The task is to find which of 13 crystals of three elements has an effective electron mass of 1.001 mₑ, within 0.020 mₑ. The effective electron mass is calculated one candidate at a time with AM05 in SIESTA 5.4.2. We already have the band gap of each candidate from previous calculations. They are:

```
candidate,structure,band gap (eV)
SrCaO2,R-3m,3.292
CaIn2Te4,I-4,1.262
Zn5CdO6,Cm,0.614
Hf2In2O7,C2/m,2.632
MgPb2S3,Immm,0.756
HfWO5,I4mm,1.383
InPbI3,Cmcm,1.783
Mg3ZnSe4,P-43m,2.297
NaSbF6,Fm-3m,4.441
Al2In3P5,I-4m2,1.302
ZrCdO3,R3c,2.583
Zn4CdO5,I-4m2,0.500
CsGeBr3,cubic perovskite,0.501
```

A helpful pattern from earlier work on crystals of three elements is that those with a larger band gap mostly have a larger effective electron mass. We can use that to decide which candidate to try.

1. For the first run I took CsGeBr3, and the result is 0.102 mₑ.
2. The value is too low. Going to a larger band gap leads to NaSbF6 at 4.441 eV, which gives 1.013 mₑ.

This is close enough to the target of 1.001 mₑ, so the search ends here, after two runs.